# Strain along [1-100] under uniaxial stress needed to reach a target minimum direct gap in Si3Ge3N8 (P-6)

For Si3Ge3N8 (P-6), the question is which strain along [1-100] under uniaxial stress gives a minimum direct gap of 4.58 eV, within 0.01 eV. Calculations with HSE06, run in VASP, are used to answer it. The crystal structures were relaxed beforehand with PBEsol, a different method from the one used for the values here. The data set covers the settings -1.5, 0, +1.5 and +3 % and no others.

We begin at 0 %, where the calculation gives 4.68 eV. Too high so far. A second point is needed to see the direction, and the run at −1.5 % gives 4.74 eV.

Drawing a straight line through the last two points gives about +2.5 % for the target. The nearest setting we can use is +3 %. It gives 4.44 eV. A straight line through the last two runs reaches the target at about +0.9 %. The nearest available setting is +1.5 %, which gives 4.58 eV. This meets the target within the tolerance, and the search stops after four runs.